I looked for an electron affinity of 3.77 eV, within 0.04 eV, among 8 films that contain phosphorus. Each candidate was calculated in turn, using HSE03 in VASP. The structures were relaxed with r2SCAN before these calculations.

These are the band gaps from earlier calculations, one per candidate.

```
candidate	crystal structure	film	band gap (eV)
Al3GaInP5(11-20)	R3m	3.9 Å	2.7
Ga5Sb2As2P(11-20)	R3m	6.2 Å	0.6
In5Sb3P2(100)	Imm2	4.4 Å	1.8
AlSiP3(001)	Pnma	6.1 Å	1.7
Cd2PCl(11-20)	P3m1	4.3 Å	2.5
AlP(110)	zinc blende	13.5 Å	1.6
AlGaPN(11-20)	P3m1	3.5 Å	3.2
AlGaIn3P5(11-20)	R3m	8.1 Å	1.9
```

Earlier results help here. For films that contain phosphorus, those with a larger band gap mostly show a smaller electron affinity. So the band gap guides the search. I started with AlGaPN(11-20), which gave 2.85 eV. The value was too low, so the next candidate needed a smaller band gap. AlGaIn3P5(11-20) has 1.9 eV. Its result was 3.79 eV. This one fits, so I stopped here.